### Matching a target formation energy within crystals that contain gallium

To find which of 11 crystals that contain gallium has a formation energy of -0.299 eV/atom within 0.020 eV/atom, candidates are calculated one at a time with PBE in GPAW 26.7.0. For each candidate, the mean nearest-neighbour distance is already known from earlier calculations:

| candidate | structure | mean nearest-neighbour distance (Å) |
|---|---|---|
| Ga3In | P6_3/mmc | 3.0034 |
| GaAgTeSe | Fmmm | 2.6756 |
| GaTlTe2 | R-3m | 3.0132 |
| GaBi | R-3m | 3.2726 |
| CrGa4 | C2/m | 2.7065 |
| Cs2Ga2TeS3 | P1 | 2.6678 |
| GaCuS2 | P6_3/mmc | 2.2344 |
| Ga3SbAs2 | I-4m2 | 2.5448 |
| Zn4GaAuOs2 | R-3m | 2.6379 |
| HfTa2NbGa2Co6 | P3m1 | 2.5178 |
| AlGaIn3Sb5 | Cm | 2.7403 |

Among crystals that contain gallium, a larger mean nearest-neighbour distance has mostly gone with a higher formation energy in earlier results, and the search uses this as a guide. Starting with Ga3In, the formation energy comes out at 0.033 eV/atom. That is too high, so a crystal with a smaller mean nearest-neighbour distance comes next: AlGaIn3Sb5, whose mean nearest-neighbour distance is 2.7403 Å. It gives -0.140 eV/atom. On a straight line through the two latest results, the target corresponds to a mean nearest-neighbour distance near 2.4985 Å. Next is HfTa2NbGa2Co6, the closest of those left at 2.5178 Å. It gives -0.305 eV/atom. Since the value is within the tolerance, this crystal is the answer, and no further crystals need to be checked.